## Selection of crystals that contain strontium by c-axis Drude plasma energy

The question addressed here is which of 13 crystals that contain strontium has a c-axis Drude plasma energy of 0.909 eV, within 0.200 eV. The c-axis Drude plasma energy is calculated for one candidate at a time with r2SCAN in the unnamed code.

The table below lists the volume per atom of every candidate, taken from earlier calculations.

| candidate | structure | volume per atom (Å³) |
|---|---|---|
| SrZnCuGe2 | I-4m2 | 19.2 |
| SrPtAs | P6_3/mmc | 23.7 |
| SrMg2AlIn | I4mm | 26.9 |
| SrZnSi | P6_3/mmc | 23.8 |
| SrPdAs | P6_3/mmc | 23.7 |
| SrAg5 | P6/mmm | 21.6 |
| Sr2N | R-3m | 29.8 |
| SrIrAs | P6_3/mmc | 23.2 |
| SrPd2Ge2 | I4/mmm | 19.9 |
| SrCuAgGe2 | I-4m2 | 20.0 |
| SrGa2Ag3 | P6/mmm | 20.9 |
| SrGe2 | P6/mmm | 25.6 |
| SrMg2InGe | I4mm | 25.5 |

For crystals that contain strontium, the c-axis Drude plasma energy has been found in most cases to decrease as the volume per atom increases, which informs the selection of the next candidate. The first candidate is SrMg2AlIn, and its c-axis Drude plasma energy comes out at 4.964 eV. As the result is too high, Sr2N is chosen next, its volume per atom of 29.8 Å³ being larger. It produces 0.956 eV. The result matches the target of 0.909 eV, so this crystal is the one sought, found after two runs.